Target: a band gap of 0.716 eV within 0.100 eV. Candidates: 15 crystals that contain nitrogen. Calculations: WC, GPAW, one at a time. Before these calculations, the structures had been relaxed with PBEsol.

Already available for all candidates is the mean atomic mass:

| candidate | mean atomic mass (u) |
|---|---|
| TiCrN (P3m1) | 37.96 |
| ScInN2 (P4/mmm) | 46.95 |
| GaB2PN2 (P3m1) | 25.06 |
| AlGa3In2N6 (P3m1) | 45.82 |
| Co4N (Pm-3m) | 49.95 |
| Sc2InN3 (P2_1/m) | 41.13 |
| HfCrCN (Cm) | 64.13 |
| Si5GeN8 (Pm) | 23.22 |
| Al2GaSbN4 (Pm) | 37.68 |
| Sr2N (R-3m) | 63.08 |
| Sc2AlN3 (Immm) | 26.49 |
| In2SbN (P-4m2) | 91.35 |
| Si3Ge3N8 (C2) | 29.59 |
| ScAlGaIn3N6 (Cm) | 47.51 |
| AlGa5N6 (R3) | 38.30 |

In earlier results for crystals that contain nitrogen, the band gap is mostly smaller where the mean atomic mass is higher. This is used to select among the candidates. Run 1, TiCrN: 0.000 eV. Since the last result is too low, the next candidate has a lower mean atomic mass: Sc2AlN3, at 26.49 u, giving 0.420 eV. Too low, so a crystal with a lower mean atomic mass is next: Si5GeN8, with mean atomic mass 23.22 u. It gives 3.954 eV. The result exceeds the target. Next: GaB2PN2, whose mean atomic mass is higher (25.06 u). Result: 0.708 eV. GaB2PN2 meets the target with 0.708 eV, after four runs.